Biaxial strain in the (0001) plane and the mean nearest-neighbour distance of Cd5Te4Se (R3m)

The biaxial strain in the (0001) plane is varied until the calculated mean nearest-neighbour distance of Cd5Te4Se (R3m) comes within 0.0020 Å of 2.7297 Å. All runs use bond-order in LAMMPS. Runs are restricted to the settings -3.6, -2.4, -1.2 and 0 %.

At 0 %, the first run yields 2.7437 Å. At this stage the result was too high. It is known that stretching a crystal usually moves its atoms apart. Accordingly, the search moved to -2.4 %, where the calculated value was 2.7172 Å.

Drawing a straight line through the two latest results gives about -1.3 % for the target. The run is made at -1.2 %, the nearest available setting, and yields 2.7300 Å. This satisfies the tolerance. In total the search comprised three runs.